Question: which of 13 films that contain bismuth has an electron affinity of 3.90 eV, within 0.08 eV? The electron affinity is calculated for one candidate at a time, with PBE in Quantum ESPRESSO.

Earlier calculations give the mean nearest-neighbour distance of each candidate:

```
candidate          crystal structure                     film  mean nearest-neighbour distance (Å)
Li2NbBiO6(11-20)                 R-3                    7.9 Å                                1.948
Bi2SeO2(100)                  I4/mmm                    3.9 Å                                2.289
Bi2TeO2(101)                  I4/mmm                    3.8 Å                                2.339
CaZrBi2(11-20)                  R-3m                    4.3 Å                                2.981
Sr2AgAuBi2(11-20)              P-6m2                    9.8 Å                                2.957
K5Ca2Bi3(100)                 I4/mmm                   11.3 Å                                3.434
AgBiS(010)                      Pnma                    4.4 Å                                2.460
GeBi2Te2S2(10-11)               R-3m                   10.6 Å                                2.713
TaSi2BiO8(100)                 I-4m2                    6.9 Å                                1.731
InBi(110)                          –  10 Å, Bi at the surface                                2.949
CaMg2Bi2(11-20)                P-3m1                    9.6 Å                                2.982
NaBiSeS(100)                  Pmn2_1                    6.3 Å                                2.730
CsRb2Bi(0001)                      –  12 Å, Cs at the surface                                3.871
```

Choice of candidate uses a trend from earlier results: among films that contain bismuth, those with a larger mean nearest-neighbour distance mostly have a smaller electron affinity.

The first calculation, for AgBiS(010), gives 4.57 eV.

To bring the value down, InBi(110) is chosen (mean nearest-neighbour distance 2.949 Å, larger). Result: 3.98 eV.

That matches. Search done after two runs.